The question is: what pressure brings the volume per atom of AlGaPN (R3m) to 14.071 Å³, to within 0.050 Å³? The calculations use r2SCAN in VASP 6.6.1. The available settings are 0, 2.5, 5 and 10 GPa. Values between them cannot be run.

Run 1 is at 0 GPa and gives 15.117 Å³.
The next run uses 2.5 GPa and gives 14.827 Å³. This choice follows from two facts: the value so far is too high, and pressure lowers the volume per atom.
The linear estimate from the last two runs is about 9.0 GPa. At 10 GPa, the nearest available setting, the result is 14.085 Å³.
This lies within the tolerance around the target, and the search is complete after three runs.